# Biaxial strain in the (001) plane as a control on the volume per atom of MgO (rock salt)

Using PBEsol in SIESTA, we searched for the biaxial strain in the (001) plane giving a volume per atom of 9.68 Å³ for MgO (rock salt), to within 0.03 Å³. Only the settings -2.4, -1.2, 0, +1.2 and +2.4 % were accessible to the calculations.

A first run at 0 % gave 9.51 Å³. The value was too low. Since stretching a crystal usually gives it more volume, the next run used +2.4 %, which gave 9.86 Å³. Following a straight line through the previous two runs to about +1.2 %, we ran at the nearest setting, +1.2 %, and obtained 9.69 Å³. This was within the tolerance, and the search ended after three runs.